## Selecting from films that contain sulfur by ionisation energy

Among 10 films that contain sulfur, we look for an ionisation energy of 5.72 eV, allowing 0.06 eV. Candidates are calculated one after another with PBEsol in GPAW 26.7.0.

We start from the mean nearest-neighbour distance of the candidates, as found in earlier calculations.

| candidate | crystal structure | film | mean nearest-neighbour distance (Å) |
|---|---|---|---|
| GaInSeS(100) | Pmn2_1 | 7.7 Å | 2.410 |
| Na4ZnCdS4(001) | I222 | 10.9 Å | 2.547 |
| Cu2SnS3(010) | Cc | 17.2 Å | 2.287 |
| Zn3BeSeS3(11-20) | P3m1 | 7.5 Å | 2.208 |
| MnCdSeS(11-20) | R3m | 3.8 Å | 2.419 |
| HfSO(001) | P2_13 | 11.3 Å | 2.167 |
| BaS2(001) | Cmcm | 12.0 Å | 2.452 |
| Zn3SeS2(100) | Imm2 | 7.7 Å | 2.291 |
| BeS(10-10) | wurtzite | 14.8 Å | 2.062 |
| AlGaS3(100) | C2/m | 7.6 Å | 2.284 |

We are guided by a trend from earlier results for films that contain sulfur: a larger mean nearest-neighbour distance mostly comes with a lower ionisation energy. Zn3BeSeS3(11-20) comes first, and its ionisation energy is 6.00 eV. The result is above the target. Next is AlGaS3(100), with a larger mean nearest-neighbour distance of 2.284 Å, giving 6.21 eV. The result for AlGaS3(100) breaks the rule of thumb, a reminder that the mean nearest-neighbour distance is not the only factor. The search continues. To bring the value down, the search moves to a larger mean nearest-neighbour distance and takes GaInSeS(100) (2.410 Å), which gives 5.74 eV. This crystal is the one we were looking for, and the search ends here after three runs.